Search over biaxial strain in the (001) plane for a target mean nearest-neighbour distance of BiIO (P4/nmm)

Target: a mean nearest-neighbour distance of 2.6882 Å (tolerance 0.0010 Å) for BiIO (P4/nmm), to be reached by adjusting the biaxial strain in the (001) plane. Method r2SCAN+D3(BJ), code VASP 6.6.1. The available settings are -0.8, 0, +0.8 and +1.6 %, and runs at any other setting are not possible.

Run 1, at -0.8 %: 2.6723 Å. Stretching a crystal usually moves its atoms apart. With the value too low, 0 % is the next setting, and it yields 2.6805 Å.

The last two results, joined by a straight line, reach the target at about +0.75 %. At +0.8 %, the nearest available setting, the result is 2.6886 Å. This is within the tolerance, and the search ends after three runs.

All runs described above are listed below in the order in which they were made.

| strain (%) | mean nearest-neighbour distance (Å) |
|---|---|
| -0.8 | 2.6723 |
| 0 | 2.6805 |
| 0.8 | 2.6886 |